Runs with GLLB-SC in GPAW determine at which biaxial strain in the (001) plane the band gap of Zn2SiO4 (I-42d) comes to 5.099 eV, within 0.008 eV. All structures had been relaxed with PBE before these calculations. The available settings are limited to -3, -2, -1 and 0 %.

The first run, at 0 %, gives 5.027 eV.
With the value of the first run too low at the extreme setting, the search can proceed in one direction only. It continues with -2 %, giving 5.146 eV.
A straight line through the two latest results meets the target near -1.2 %, so -1 % is run next. It gives 5.093 eV.
With the target of 5.099 eV met within tolerance, no further run is needed. The search took three runs.